The aim is to find the pressure that brings the minimum direct gap of Mg4As2O9 (P-3) to 2.989 eV, within 0.020 eV. We answer this with HSE03 in the unnamed plane-wave code. Before computing these values, we optimize the structures with PBE. The available settings are limited to 0, 2, 4, 6 and 8 GPa.

Our starting point is 0 GPa, with a result of 2.708 eV. Since the first run starts from the edge of the range and gives too low a value, the search can only move one way. The run with 2 GPa follows and gives 2.807 eV.

A straight line through the last two runs reaches the target at about 5.7 GPa. The nearest available setting is 6 GPa, which gives 2.996 eV. The result meets the target of 2.989 eV within the tolerance, so the search stops after three runs.